The goal is a crystal with a change in volume per atom of -1.28 %. A deviation of up to 0.09 % is accepted. There are 10 selenium-doped crystals to choose from. We calculate them one by one with r2SCAN in GPAW 26.7.0.

For each candidate, the distance to the site's neighbours is known from earlier work. The table collects these results.

```
candidate  crystal structure                      defect  mean distance to neighbours (Å)
CdHgS2                   R3m  Se-doped, cell of 28 atoms                            2.646
SiC                   P6_3mc  Se-doped, cell of 32 atoms                            2.121
B3SbAs2                 P3m1  Se-doped, cell of 24 atoms                            2.193
NbWC2                  P-6m2  Se-doped, cell of 32 atoms                            2.513
Li3P                P6_3/mmc  Se-doped, cell of 24 atoms                            2.731
Si                  P6_3/mmc  Se-doped, cell of 36 atoms                            2.533
Pb3TeS2                P-3m1  Se-doped, cell of 24 atoms                            3.124
ZrSO                  P4/nmm  Se-doped, cell of 24 atoms                            2.945
BaAgAs              P6_3/mmc  Se-doped, cell of 24 atoms                            2.829
Al2GaAs2P                 Pm  Se-doped, cell of 24 atoms                            2.554
```

Among selenium-doped crystals, earlier results link a larger distance to the site's neighbours to a smaller change in volume per atom in most cases. This guides the search.

We start with Se-doped B3SbAs2. The calculated change in volume per atom is 0.64 %. This is too high. So a crystal with a larger distance to the site's neighbours is next: Se-doped Al2GaAs2P, with a distance to the site's neighbours of 2.554 Å. It gives 1.28 %. For Se-doped Al2GaAs2P, the value moved away from the target, contrary to the rule of thumb. The distance to the site's neighbours alone does not decide the result. We continue. Since the result is too high, Se-doped Pb3TeS2 comes next. Its distance to the site's neighbours of 3.124 Å is larger. The calculation gives -1.33 %. This is the crystal that was sought.